**Crystals of space group Pm: selection of a candidate by mean nearest-neighbour distance**

Which of 12 crystals of space group Pm has a mean nearest-neighbour distance of 2.16 Å, to within 0.03 Å? To answer this, candidates are calculated one after another with SevenNet-l3i5 in SevenNet 0.13.0.

As a basis for the selection, the table lists the previously known mean atomic mass of each candidate.

| candidate | mean atomic mass (u) |
|---|---|
| Fe5Ni3B4 | 41.5 |
| PdPt2RuSi4 | 88.7 |
| HfTiNb3Ru5 | 101.0 |
| Zr4Pt3RuSi4 | 97.0 |
| HfCoNi2Si4 | 58.4 |
| PtIr2RuSi4 | 99.1 |
| InCu2Ag | 87.4 |
| AlGa2InO6 | 37.7 |
| SrCaHf2O4F4 | 52.1 |
| ZnHgS2O8 | 38.2 |
| Zn4TeSeS2 | 66.5 |
| Ni6Ir2Si7Ge | 62.9 |

Earlier results for crystals of space group Pm show that those with a higher mean atomic mass mostly have a larger mean nearest-neighbour distance. This guides the choice of candidates.

The first candidate is ZnHgS2O8, with a calculated mean nearest-neighbour distance of 1.60 Å. The value is below the target. A higher mean atomic mass is therefore sought, and InCu2Ag (87.4 u) is calculated next, giving 2.69 Å. A linear estimate from the last two results places the target near a mean atomic mass of 63.5 u. The nearest remaining candidate is Ni6Ir2Si7Ge, with 62.9 u, which yields 2.33 Å. A linear estimate from the two latest results gives a mean atomic mass of approximately 51.3 u. Of the candidates not yet calculated, SrCaHf2O4F4 lies nearest at 52.1 u, and it yields 2.16 Å. For SrCaHf2O4F4 the result is 2.16 Å, sufficiently close to 2.16 Å, and the search concludes after four runs.